Finding the biaxial strain in the (001) plane at which SnPb4Se5 (I4/mmm) reaches a target density

The question here is at which biaxial strain in the (001) plane the density of SnPb4Se5 (I4/mmm) reaches 6.959 g/cm³, within 0.030 g/cm³. Calculations with RPBE in SIESTA 5.4.2 are used to answer it. Within this work, runs are possible at -2, -1, 0, +1 and +2 % and at no other settings.

Starting at 0 %, the calculation gives 7.091 g/cm³.

It is known that stretching a crystal usually lowers its density. With the present value too high, the next run therefore uses +1 %, which yields 6.965 g/cm³.

Here the tolerance is met, and the search stops after two runs in total.